Using PBEsol in VASP 6.6.1, the effective hole mass was calculated for one candidate at a time, to find which of 10 crystals of space group Pm-3m reaches 0.72 mₑ, within 0.03 mₑ. Earlier calculations give the following values of band gap for the candidates.

| candidate | band gap (eV) |
|---|---|
| BaPb3Se4 | 0.4 |
| Sr3VO4 | 1.0 |
| BaSr3S4 | 2.1 |
| Ba4TeSe3 | 1.7 |
| Li8Se3S | 2.8 |
| CsK3I4 | 3.7 |
| Na4BrCl3 | 4.7 |
| KLi3Br4 | 4.1 |
| KLi3I4 | 3.6 |
| CaMg3S4 | 2.4 |

Within crystals of space group Pm-3m, the band gap and the effective hole mass have mostly risen together in earlier results: a larger band gap, a larger effective hole mass. That helps decide where to look. A first calculation for Li8Se3S yields an effective hole mass of 0.59 mₑ. That is too low, so a crystal with a larger band gap comes next: KLi3I4, with a band gap of 3.6 eV. It gives 0.72 mₑ. This crystal is the one we were looking for, so the search stops here.